The question is which of 11 crystals that contain zirconium reaches a volume per atom of 21.93 Å³, to within 0.40 Å³. Each candidate is calculated separately with PET-OMat-S+D3(BJ), using UPET 0.3.1. The table below lists the mean atomic mass of each candidate, which is already known.

| candidate | structure | mean atomic mass (u) |
|---|---|---|
| ZrHf2Se2S4 | Cm | 81.60 |
| ZrSiS4 | P2/m | 41.26 |
| ZrZnN2 | P3m1 | 46.15 |
| MgZrAl2O6 | P4/mmm | 26.55 |
| ZrHfSn2S8 | Pm | 63.63 |
| ZrTiO4 | P2/c | 33.85 |
| ZrTi2Pb3O9 | Pmm2 | 63.50 |
| ZrGeTe | P4/nmm | 97.15 |
| ZrHfO4 | P-3m1 | 55.62 |
| ZrHfSnS6 | P3m1 | 64.53 |
| ZrSnSe2S2 | P2/m | 72.00 |

To decide which candidate to try, we use what is known about crystals that contain zirconium. Earlier results show that those with a higher mean atomic mass mostly have a larger volume per atom.

We start with ZrSnSe2S2, which gives 23.78 Å³. The value exceeds the target, so a crystal with a lower mean atomic mass comes next. For ZrHfSnS6, with 64.53 u, the result is 21.98 Å³. This matches the target of 21.93 Å³ within the tolerance, so this crystal is the one we are looking for.